The question is which biaxial strain in the (001) plane brings the volume per atom of TaNb3C2N2 (Pmm2) to 11.84 Å³ within 0.02 Å³. I calculate this with BLYP in SIESTA. Only the settings 0, +0.5, +1 and +1.5 % can be calculated here.

The run at 0 % comes first and gives 11.73 Å³. The last result was too low. Since stretching a crystal usually gives it more volume, the target lies toward +1 %, and that run gave 11.90 Å³. A linear estimate gives about +0.65 %. The nearest setting to that is +0.5 %, where the result is 11.81 Å³. The search ends without a match. The target, 11.84 Å³, falls between the results for the neighbouring settings +0.5 % and +1 %, and neither result is within the tolerance. My best run is +0.5 %, with 11.81 Å³. A linear estimate between the two gives about +0.67 %.